This memo reports a search for the biaxial strain in the (001) plane at which Hf4Ti4Si5 (Cmmm) has a density of states near the Fermi level of 0.91 states/eV per atom, to within 0.01 states/eV per atom. All runs use PBE in VASP 6.6.1. Runs are available only at -1.5, 0, +1.5 and +3 %.

At 0 %, the starting point, the result is 0.84 states/eV per atom. That is too low, and one run does not show which way to go. A second run at -1.5 % gives 0.80 states/eV per atom. The next setting comes from a straight line through the last two runs, which hits the target at roughly +2.6 %. Nearest available is +3 %, with 0.99 states/eV per atom. On a linear estimate the target lies at about +1.1 %. Running at the nearest available setting, +1.5 %, yields 0.91 states/eV per atom. The result meets the target (0.91 states/eV per atom) within tolerance. Search complete.